## Pressure and the Poisson's ratio of RbBr (rock salt)

The question addressed here is at which pressure the Poisson's ratio of RbBr (rock salt) comes to 0.29, allowing a deviation of 0.01. Calculations with PET-OMAD-S, run in UPET 0.3.1, are used to answer it. Because runs are possible only at 0, 1.5, 3 and 4.5 GPa, any setting outside this list lies beyond what the data set can address.

The first run, at 4.5 GPa, gives 0.39. The search began at one end of the settings, where the result turned out too high. Only one direction was left open after that, and the following run, at 1.5 GPa, gave 0.34. Since the last change helped but did not go far enough, the next calculation is placed at 0 GPa, beyond the previous setting. It gives 0.27. Between the neighbouring settings 0 GPa and 1.5 GPa the result passes the target of 0.29, but neither of them lands within the tolerance, and no setting satisfies the search. The nearest result belongs to 0 GPa, with 0.27. Interpolating linearly between the two gives an estimate of about 0.4 GPa.